Dependence of the strain normal to the plane of TiWN (P31m) on biaxial strain in the (0001) plane

We sought the biaxial strain in the (0001) plane at which the strain normal to the plane of TiWN (P31m) reaches 1.5 % within 0.3 %, using PET-MAD-S 1.6 calculations in UPET. Calculations are available only at the following settings: -2.4, -1.2, +1.2 and +2.4 %.

At −2.4 %, the calculation gives 2.7 %.

Because a crystal that is stretched in a plane usually gets thinner across it, a value that is too high indicates on which side the target lies. The next run was therefore made at −1.2 % and yielded 1.4 %.

This agrees with the target of 1.5 % within the tolerance, and the search ends after two runs.

By interpolation, the setting that would give exactly 1.5 % is estimated at about −1.29 %.